To find the pressure at which Ge (diamond) has a longitudinal speed of sound of 5.127 km/s (within 0.020 km/s), I did a series of PBEsol runs with Quantum ESPRESSO. The set-up only allows runs at 0, 1, 2 and 4 GPa, so I can't check any intermediate values.

I started at 0 GPa, which gave 4.998 km/s.

The opening run took the setting at one limit of the range and fell short. Every remaining candidate therefore lay on one side, and 1 GPa came next, giving 5.080 km/s.

A straight line through the last two runs reaches the target at about 1.6 GPa. The nearest available setting is 2 GPa, which gave 5.157 km/s.

None of the available settings gets within the tolerance. The target of 5.127 km/s sits between the results for 1 GPa and 2 GPa, adjacent settings, and the better of them is 2 GPa with 5.157 km/s. A linear interpolation suggests the target would be reached at about 1.6 GPa.